The task is to find, among 12 crystals of two elements, one whose effective hole mass is 1.0 mₑ, within 0.1 mₑ. Candidates are calculated one after another with LDA in GPAW. Structural relaxation was done beforehand, with r2SCAN+D3(BJ).

We start from the band gap of each candidate, known from earlier calculations:

```
candidate  structure  band gap (eV)
AlSe            C2/m            1.1
MoSe2            R3m            0.8
GaSe             R3m            0.7
As2S3         P2_1/c            1.7
BrF3          Cmc2_1            2.0
ZrI4            P2/c            1.7
HgS             Pnma            1.2
TeCl            C2/m            0.5
BeCl2           Ibam            6.1
PtO2       CdI2 type            1.2
TeBr2         rutile            0.5
InBr3           C2/m            2.2
```

Earlier results for crystals of two elements point to a trend. A larger band gap mostly comes with a larger effective hole mass, so we pick candidates accordingly.

The first candidate is BeCl2, with an effective hole mass of 2.9 mₑ. The last value is too high. A smaller band gap points to InBr3, at 2.2 eV, which gives 1.5 mₑ. A linear estimate based on the last two results gives a band gap of about 0.8 eV. The closest remaining candidate, MoSe2 with 0.8 eV, gives 0.9 mₑ. The value is within the tolerance, so the search ends with this crystal after three runs.